## The electron affinity of films that contain sulfur: a screening for a specified value

Among 8 films that contain sulfur, a crystal with an electron affinity of 4.07 eV, within 0.09 eV, is sought. Candidates are calculated one after another with HSE06, using the unnamed code. The underlying structures are those obtained from an earlier relaxation with PBEsol.

The table below lists the band gap of each candidate, as obtained in earlier calculations.

| candidate | crystal structure | film | band gap (eV) |
|---|---|---|---|
| La5Bi5S2O18(001) | – | 10 Å, S at the surface | 1.245 |
| Hf2SO3(110) | – | 11 Å, S at the surface | 0.547 |
| Ba2CuP2S2O6(001) | – | 13 Å, S at the surface | 1.349 |
| In2CuAgS4(100) | I-4 | 5.6 Å | 1.654 |
| BaTiS4(110) | C2/c | 12.7 Å | 2.300 |
| PbS(110) | rock salt | 14.6 Å | 0.521 |
| Sr2SO3(100) | – | 10 Å, S at the surface | 3.249 |
| CdPbSeS(11-20) | R3m | 6.3 Å | 2.358 |

Earlier results show a trend for films that contain sulfur: those with a larger band gap mostly have a smaller electron affinity. Candidates are chosen with this in mind.

The first crystal taken up is La5Bi5S2O18(001), and its electron affinity is found to be 5.34 eV. Because the result lies above the target, the choice falls on a crystal with a larger band gap, namely BaTiS4(110) (2.300 eV). The calculated value is 3.07 eV. A straight line through the last two results puts the target at a band gap of about 1.835 eV. Of the remaining candidates, In2CuAgS4(100) comes closest (1.654 eV), and it gives 4.03 eV. This satisfies the tolerance, so the crystal is the one sought. The search required three runs in total.